Calculations with PBEsol in the unnamed code were run on one candidate at a time to find which of 9 crystals of space group I4/mmm that contain selenium had a formation energy of −0.25 eV/atom, within 0.03 eV/atom.

The table below gives the known mean atomic mass of each candidate.

```
candidate      mean atomic mass (u)
Te5Se3                          109
RbSe2                            81
Ge2SnSe3                         83
KNi2Se2                          63
HgSe                            140
Zr2Pb3Se7                       113
AlSe                             53
Ba2NiCu2Se2O2                    72
TeSe                            103
```

In earlier results for crystals of space group I4/mmm that contain selenium, a higher formation energy was mostly found where the mean atomic mass was higher. This trend guided the search.

Starting with Ba2NiCu2Se2O2, the result was −1.31 eV/atom. Being too low, the value called for a crystal with a higher mean atomic mass. HgSe, at 140 u, was chosen and gave −0.04 eV/atom. The value was too high. The search moved to a lower mean atomic mass with Zr2Pb3Se7 (113 u), which gave −0.67 eV/atom. The search ended without a match. Based on the results so far and the rule that guided the search, the wanted crystal was expected to have a mean atomic mass between 113 u and 140 u, but none of the untried candidates fell in that range. The closest result was that of HgSe, at −0.04 eV/atom.